PBEsol calculations in VASP, one candidate at a time, seek a formation energy of -3.42 eV/atom (within 0.05 eV/atom) among 11 crystals of three elements. Each candidate's mean atomic mass is known beforehand and listed below.

```
candidate            mean atomic mass (u)
CaPtO2 (R-3m)                       66.79
Cd2SeS (C2/m)                       83.96
HfNi4As2 (P4_2/mnm)                 80.44
CoNi3Sn4 (P2/m)                     88.73
CdSnTe2 (R-3m)                     121.58
AlAuS2 (R3m)                        72.02
Ba3CdF8 (Pm-3m)                     56.37
Nb3WC2 (Cm)                         81.10
HfSn2N4 (P2_1/m)                    67.42
Nb3Ga2W3 (R32)                     121.21
InHgO (P4/mmm)                     110.47
```

Earlier results for crystals of three elements show that a higher mean atomic mass mostly goes with a higher formation energy. This guides the choice among the candidates.

The search starts with Nb3WC2, whose formation energy comes out as -0.47 eV/atom. The result is too high, so Ba3CdF8 follows, with a lower mean atomic mass of 56.37 u. It yields -3.44 eV/atom. The value falls inside the tolerance, so the search stops with this crystal.